### Searching crystals that contain zirconium for a target formation energy

Among 13 crystals that contain zirconium, we want one whose formation energy comes to -1.92 eV/atom, within 0.10 eV/atom. Calculations run one candidate at a time with PBEsol in Quantum ESPRESSO.

From earlier calculations, the volume per atom is already known for every candidate:

| candidate | structure | volume per atom (Å³) |
|---|---|---|
| ZrTi4N5 | R-3m | 9.79 |
| Zr3Hf3O2 | P321 | 17.08 |
| ZrHf2WN4 | P-3m1 | 11.37 |
| Zr2Hf2TiN5 | R-3m | 11.15 |
| Zr3TiNb2N6 | C2/m | 10.96 |
| ZrSiSe | P4/nmm | 17.94 |
| ZrN | zinc blende | 14.91 |
| ZrHfTi2Nb2N6 | P3m1 | 10.46 |
| BaSrZr2O6 | P4/mmm | 14.37 |
| BaZrHfPbO6 | I-4 | 14.17 |
| ZrIn3N4 | Pm-3m | 12.67 |
| ZrHfSe4 | P-4m2 | 23.14 |
| ZrSi | NiAs type | 20.05 |

Earlier results for crystals that contain zirconium show that those with a larger volume per atom mostly have a higher formation energy, which helps choose where to look next.

First up is ZrHf2WN4, with a formation energy of -1.22 eV/atom. Being too high, this points towards a smaller volume per atom. The candidate ZrTi4N5, with a volume per atom of 9.79 Å³, gives -1.93 eV/atom. With that, the crystal we were after is found, after two runs.